## Which of the point defects in crystals that contain tungsten has the wanted defect formation energy

Which of 10 point defects in crystals that contain tungsten comes to a defect formation energy of 3.35 eV, within 0.20 eV, is found by calculating the candidates one after another with PBE+D3(BJ) in VASP 6.6.1.

The table below gives the maximum shift of a host atom for each candidate, taken from earlier calculations.

```
candidate,crystal structure,defect,max. shift of a host atom (Å)
WMo3Se2S6,P3m1,"S-on-Se antisite (next to 3 Mo), cell of 36 atoms",0.031
Nb2W2Se3S5,P3m1,"S-on-W antisite (next to 3 S and 3 Se), cell of 36 atoms",0.189
TaWSeS3,P3m1,"Se-on-Ta antisite, cell of 24 atoms",0.126
WMoSe2S2,P3m1,"Se vacancy (site 4 of 4), cell of 35 atoms",0.035
WMo3Te2Se3S3,Pm,"Se vacancy (site 3 of 3), cell of 23 atoms",0.046
WMoSeS3,P3m1,"Se-on-S antisite (site 3 of 3), cell of 24 atoms",0.025
Ta2W2Te3Se5,P3m1,"Te-on-W antisite (next to 6 Se), cell of 36 atoms",0.290
W3MoS8,Pmm2,"S-on-W antisite (site 2 of 3), cell of 24 atoms",0.064
W2MoS6,Cm,"W vacancy (site 1 of 2), cell of 26 atoms",0.077
WMoTe4,P2_1/m,"Te vacancy (site 2 of 4), cell of 23 atoms",0.137
```

For point defects in crystals that contain tungsten, earlier results suggest a useful rule: where the maximum shift of a host atom is larger, the defect formation energy is mostly higher too. This helps decide which candidate to try.

Starting with the S-on-W antisite in W3MoS8, we find a defect formation energy of 5.72 eV. The last result lies above the target, which calls for a smaller maximum shift of a host atom. The candidate the Se-on-S antisite in WMoSeS3, at 0.025 Å, yields 0.56 eV. A straight line through the last two results puts the target at a maximum shift of a host atom of about 0.046 Å. Of the candidates left, the Se vacancy in WMo3Te2Se3S3 comes nearest (0.046 Å), and it gives 3.20 eV. This result is within the tolerance, and so this crystal is the answer to the search.